Goal: among 12 crystals that contain zirconium, one with a minimum direct gap of 2.11 eV, within 0.10 eV. Candidates run one by one with LDA in CP2K 2026.2. The mean nearest-neighbour distance of each candidate is known from earlier calculations.

| candidate | mean nearest-neighbour distance (Å) |
|---|---|
| ZrSnS4 (P3m1) | 2.5407 |
| Zr3TiO8 (P-43m) | 1.9817 |
| ZrAl2PbO6 (I-42m) | 1.9732 |
| ZrGeO4 (I-4m2) | 1.9086 |
| ZrSnSe3S (Cm) | 2.6071 |
| ZrTiO4 (C2/m) | 1.9365 |
| ZrSiO4 (F-43m) | 1.6678 |
| ZrS2 (Pca2_1) | 2.4941 |
| ZrTi3O8 (P-4m2) | 1.9446 |
| ZrSi3O8 (Cmmm) | 1.8006 |
| ZrCoSb (half-Heusler) | 2.5907 |
| ZrTi2Pb3O9 (Pmm2) | 1.9997 |

Earlier results for crystals that contain zirconium show that those with a larger mean nearest-neighbour distance mostly have a smaller minimum direct gap. This guides the choice.

Start with ZrS2. Its minimum direct gap is 1.04 eV. The value lies below the target, and a candidate with a smaller mean nearest-neighbour distance is taken: ZrTi2Pb3O9 (1.9997 Å), which gives 2.18 eV. This is the crystal sought, found after two runs.